**Tuning the lattice parameter a of GaInAs2 (Cm) by share of In replaced by Al**

The aim here is to find the share of In replaced by Al at which the lattice parameter a of GaInAs2 (Cm) reaches 21.647 Å, within 0.050 Å. The calculations use MACE-MPA-0 in MACE. Only the settings 0, 33.3, 66.7 and 100 % were available for the calculations.

The first run, at 100 %, gives 21.036 Å.

Because the starting setting was already at the edge of the range, a result that is too low leaves the search with only one direction to move in. Trying 33.3 % next gives 21.674 Å. The result is within the tolerance, so the search is complete after two runs in total.